At what pressure does the minimum direct gap of Zr3HfO8 (Pmmm) reach 3.35 eV, to within 0.01 eV? We answer this with calculations using PBE in VASP. Runs are available at 0, 3, 6 and 9 GPa only, so the answer must be sought among these settings.

Starting at 9 GPa, the result is 3.45 eV.

The opening run, at an extreme setting, gave too high a value. That leaves settings on a single side. Next is 6 GPa, with a result of 3.42 eV.

A linear estimate from the last two runs puts the target at roughly -1.0 GPa. The nearest setting we can use is 0 GPa, and there the result is 3.35 eV.

This lies within the tolerance, so we are finished after three runs.